# Choosing the biaxial strain in the (001) plane that gives LiAlO2 (P4_12_12) its target band gap

Task: determine the biaxial strain in the (001) plane for which the band gap of LiAlO2 (P4_12_12) equals 4.581 eV to within 0.007 eV, using PBEsol calculations in VASP. Restrict the search to -0.5, 0, +0.5 and +1 %, since these are the only settings at which runs can be carried out.

The first run, at +1 %, gives 4.559 eV.

Since the first run was already at an end of the range and came out too low, all remaining settings lie on one side. 0 % is next and gives 4.628 eV.

A linear estimate from the last two runs puts the target near +0.68 %. We take the closest setting, +0.5 %, and obtain 4.594 eV.

Neither +0.5 % nor +1 % gives a result within the tolerance, although the target of 4.581 eV lies between them and no setting exists in between. The closest result is that of +0.5 %, namely 4.594 eV. A straight line through the two results meets the target at about +0.69 %.